**Tuning the lattice parameter a of CaZn2Sb2 (P-3m1) by pressure**

At what pressure does CaZn2Sb2 (P-3m1) have a lattice parameter a of 4.5237 Å, within 0.0020 Å? SevenNet-0 runs in SevenNet are used to find out. The available settings are 0, 0.5, 1 and 1.5 GPa, and nothing in between can be run.

Run one: 0 GPa, giving 4.5350 Å.
So far the result is too high, and pressure usually shortens the lattice parameters. That points to 1 GPa, which gives 4.5195 Å.
From the last two runs, a linear estimate gives roughly 0.73 GPa. 0.5 GPa is the nearest setting on offer, and it yields 4.5271 Å.
Between 0.5 GPa and 1 GPa, two neighbouring settings, the result passes 4.5237 Å. Neither is close enough. 0.5 GPa is nearest, with 4.5271 Å. By a straight line, the target would be reached at about 0.72 GPa.